I searched for the share of Se replaced by S at which the band gap of YCuSeO (P4/nmm) is 1.82 eV, give or take 0.01 eV, using r2SCAN+rVV10 in the unnamed code. Relaxation of the structures was done earlier, with HSE06. Only 0, 25, 50, 75 and 100 % are available as settings for these runs.

At 100 %, the first result was 1.87 eV. After the first result came back too high at an end of the range, the search could only go one way. 50 % was next in line and returned 1.77 eV. From a linear estimate through the last two runs, the target should be at about 75 %. At 75 %, the nearest available setting, the result was 1.82 eV. Since that falls inside the tolerance, no further runs were needed. In total it took three runs.